### Al2GaN3 (C222): control of the lattice parameter b by variation of the pressure

The aim is to identify the pressure for which the lattice parameter b of Al2GaN3 (C222) equals 13.091 Å to within 0.008 Å. This is addressed by calculations with UPET at the PET-OMat-S+D3(BJ) level. Only the settings 0, 2.5, 5 and 7.5 GPa could be sampled in the runs.

A first run at 5 GPa gives 13.142 Å. Because pressure usually shortens the lattice parameters, and the current value is too high, the search was moved to 7.5 GPa. There, 13.092 Å was obtained. The target value, 13.091 Å, is thus reached within the tolerance, and the search was stopped.